At which pressure does the mean nearest-neighbour distance of Ti2AlO4 (spinel) come to 1.8602 Å, to within 0.0020 Å? This question is addressed through PET-OMat-S calculations carried out in UPET 0.3.1. Calculations can be carried out only at the following settings: 0, 3, 6, 9 and 12 GPa.

The initial run was made at 0 GPa and produced 1.8705 Å.

The value obtained so far is too high. Since pressure usually brings the atoms closer together, the next run was made at 3 GPa, which gives 1.8614 Å.

This lies within the tolerance of the target, and the search is concluded after two runs.